Locating, among films that contain titanium, a crystal of given density of states near the Fermi level

Among 12 films that contain titanium, I looked for one with a density of states near the Fermi level of 0.538 states/eV per atom within 0.010 states/eV per atom, calculating the density of states near the Fermi level with PBE in GPAW for one candidate at a time.

From earlier calculations, I compiled the mean nearest-neighbour distance of all candidates, as listed below.

| candidate | crystal structure | film | mean nearest-neighbour distance (Å) |
|---|---|---|---|
| TiAl2(100) | Cmmm | 3.9 Å | 2.7791 |
| TiSnTe4(110) | Imma | 11.4 Å | 2.7471 |
| TiTaO4(100) | I-4m2 | 5.9 Å | 1.9180 |
| TiAl4Cu(100) | P4/nmm | 8.0 Å | 2.5271 |
| TiWSi2(010) | P-6m2 | 8.9 Å | 2.5405 |
| Ti2AlPt2Si3(010) | – | 9 Å, Al at the surface | 2.4528 |
| TiTaB2(10-10) | R-3m | 5.6 Å | 2.0819 |
| TiSi(100) | – | 7 Å, Ti at the surface | 2.6387 |
| HfTi2N3(010) | Immm | 8.7 Å | 2.1008 |
| TiTaGe2(010) | Amm2 | 7.6 Å | 2.6501 |
| ZrTiSi2(100) | Pmn2_1 | 5.6 Å | 2.5048 |
| Zr2TiNbSi4(100) | – | 8 Å, Nb at the surface | 2.5147 |

I chose candidates using a trend seen in earlier results for films that contain titanium: those with a larger mean nearest-neighbour distance mostly also have a higher density of states near the Fermi level. I began with TiTaGe2(010) and found a density of states near the Fermi level of 0.855 states/eV per atom. The value exceeds the target. I therefore chose a candidate with a smaller mean nearest-neighbour distance, namely TiTaB2(10-10) (2.0819 Å), and obtained 0.534 states/eV per atom. With this result inside the tolerance, I identified this crystal as the one sought.